Selecting from crystals that contain arsenic for a required estimated Vickers hardness

We look for a crystal with an estimated Vickers hardness of 3.27 GPa, give or take 0.08 GPa, among 10 crystals that contain arsenic. Each candidate is calculated in turn with SevenNet-l3i5 in SevenNet 0.13.0.

We start from results that are already available. Earlier calculations give the following values of bulk modulus for the candidates.

| candidate | structure | bulk modulus (GPa) |
|---|---|---|
| In6AsN5 | P31m | 102 |
| Al2Ga2AsP3 | Fmm2 | 77 |
| In4As3P | Amm2 | 50 |
| In6As5P | P3m1 | 50 |
| In4As3P | P-43m | 49 |
| Ga4In2Sb3As2P | Pm | 46 |
| Al3GaSb2As2 | Pmm2 | 56 |
| Ga4SbAsP2 | Pmm2 | 61 |
| Ga2InAs2P | P3m1 | 57 |
| Al3As2P | I-4m2 | 75 |

For crystals that contain arsenic, earlier calculations show that the estimated Vickers hardness is mostly higher where the bulk modulus is higher. We made use of this trend when choosing candidates.

For In4As3P (Amm2), the first candidate, the calculated estimated Vickers hardness is 3.59 GPa. To bring the value down, we take Ga4In2Sb3As2P, which has a lower bulk modulus (46 GPa). This gives 3.30 GPa. This is within the tolerance of the target value, so this crystal is the one we wanted and no further candidates need to be checked.